We search for the biaxial strain in the (001) plane at which the mean nearest-neighbour distance of BaCu2Se2 (I4/mmm) reaches 2.641 Å within 0.001 Å, computing each run with PBEsol in VASP. Runs are possible only at -1.5, -1, -0.5 and 0 %, and the search therefore stays within this set.

We begin with a run at -1.5 %. It gives 2.638 Å.

The current value is too low. Since stretching a crystal usually moves its atoms apart, the search moves to -1 %, which gives 2.642 Å. This is close enough to the target of 2.641 Å, and the protocol ends after two runs.